Dependence of the density of KPb2PCl2 (P-6m2) on pressure

For KPb2PCl2 (P-6m2), we seek the pressure giving a density of 6.203 g/cm³, with a tolerance of 0.050 g/cm³, from PBEsol calculations carried out in VASP 6.6.1. Calculations are available only at 0, 2, 4, 6 and 8 GPa.

The calculation at 0 GPa, the starting point, gives 5.461 g/cm³. It is known that pressure raises the density. As the result was too low, the search moved to 2 GPa and obtained 5.750 g/cm³. A straight line through the last two runs reaches the target at about 5.1 GPa. The nearest available setting, 6 GPa, gives 6.221 g/cm³. The target of 6.203 g/cm³ is thus met within the tolerance, and the search stops here.